## Searching crystals of space group Cmmm for a crystal with a target maximum zone-centre phonon frequency without LO shift

Among 8 crystals of space group Cmmm, I searched for one whose maximum zone-centre phonon frequency without LO shift is 709.28 cm⁻¹ to within 20.00 cm⁻¹. Each candidate was calculated separately with SevenNet-0+D3(BJ) in SevenNet. Earlier calculations provide the bulk modulus for all candidates. I list them here.

```
candidate,bulk modulus (GPa)
ZrGeO4,204.78
SrCaZr2O6,151.72
SrZr2PbO6,154.45
La2LuTaO7,138.70
La2YTaO7,137.11
HfGeO4,215.01
LiInBr4,21.40
Sr2I2O,33.25
```

Among crystals of space group Cmmm, earlier results indicate that a higher bulk modulus usually comes with a higher maximum zone-centre phonon frequency without LO shift. This tells me which candidate to try.

I began with ZrGeO4, whose maximum zone-centre phonon frequency without LO shift I calculated as 769.20 cm⁻¹. To bring the value down, I picked SrZr2PbO6, with a lower bulk modulus (154.45 GPa), and got 751.28 cm⁻¹. A straight line through the last two results puts the target at a bulk modulus of about 36.49 GPa. Of the remaining candidates, Sr2I2O comes nearest (33.25 GPa), and it gave 343.21 cm⁻¹. By a linear estimate from the last two results, the target corresponds to a bulk modulus near 141.98 GPa. The closest candidate left is La2LuTaO7, at 138.70 GPa. It gave 716.29 cm⁻¹. That matches the target of 709.28 cm⁻¹ within the tolerance, so this is the crystal I was after.